Goal: a volume per atom of 10.3 Å³, within 0.7 Å³, among 11 crystals of space group P-3m1. The volume per atom comes from LDA calculations in GPAW, one candidate at a time. For all candidates the mean atomic mass is known in advance:

```
candidate  mean atomic mass (u)
ZnCd2I6                   116.8
SiC                        20.0
HfMoP2                     84.1
Ta3SiGe2                  119.4
InCu3                      76.4
Al3NiRh2                   57.6
Sc3RhRu2                   73.3
BeAl2C2                    17.4
BaPb2P2                   122.7
Al2PdSn2                   79.6
Y2CN2O2                    35.7
```

Among crystals of space group P-3m1, the mean atomic mass and the volume per atom have mostly risen together in earlier results: where the mean atomic mass is higher, the volume per atom is usually larger. The search uses this as a guide. First candidate: Ta3SiGe2, with a volume per atom of 16.9 Å³. Since the value is too high, a lower mean atomic mass is needed. HfMoP2 has 84.1 u and gives 15.3 Å³. The result is above the target. I turn to a crystal with a lower mean atomic mass, Al3NiRh2 (57.6 u), which gives 12.5 Å³. The last two results, on a straight line, call for a mean atomic mass near 36.8 u. Y2CN2O2 comes closest with 35.7 u and gives 13.2 Å³. The result for Y2CN2O2 moved away from the target, against the rule of thumb, so mean atomic mass is not all that matters. The search continues. Since the value is too high, a lower mean atomic mass is needed. SiC has 20.0 u and gives 10.5 Å³. This is the crystal that was looked for, so the search ends here.